## Which of the crystals that contain magnesium has the required effective electron mass

The problem is to find which of 14 crystals that contain magnesium has an effective electron mass of 0.27 mₑ, within 0.01 mₑ. The effective electron mass is calculated with r2SCAN+D3(BJ) in GPAW 26.7.0, for one candidate at a time.

The table below lists the band gap of the candidates, as obtained in earlier calculations.

| candidate | band gap (eV) |
|---|---|
| Mg2In2Te2Se3 (P-3m1) | 1.60 |
| MgCl2 (R-3m) | 6.45 |
| MgSnO3 (P4mm) | 1.98 |
| Mg3BeC2 (Pn-3m) | 1.07 |
| MgH2O2 (P-3m1) | 5.37 |
| Mg2AsBr (R3m) | 0.55 |
| MgZnCl4 (P-4m2) | 4.84 |
| Mg3H4O5 (P-3m1) | 4.99 |
| MgCd3Se2S2 (Cmm2) | 1.77 |
| MgZnI4 (P2/m) | 2.45 |
| MgZn2S3 (P3m1) | 2.99 |
| Mg2C (antifluorite) | 1.12 |
| MgCdPI (P3m1) | 0.84 |
| MgBeC (half-Heusler) | 1.29 |

The choice is guided by a tendency seen in earlier results for crystals that contain magnesium: a larger band gap mostly goes with a larger effective electron mass.

The first calculation, for MgCdPI, yields an effective electron mass of 0.12 mₑ.

Too low a value calls for a larger band gap. The next candidate is MgZnI4, at 2.45 eV, and it yields 0.52 mₑ.

A linear estimate from the last two results places the target near a band gap of 1.44 eV. The closest remaining candidate is MgBeC, with 1.29 eV. It yields 0.29 mₑ.

A straight line through the last two results puts the target at a band gap of about 1.19 eV. Of the remaining candidates, Mg2C comes nearest (1.12 eV), and it gives 0.27 mₑ.

The value is within the tolerance of the target, and this crystal is the one sought.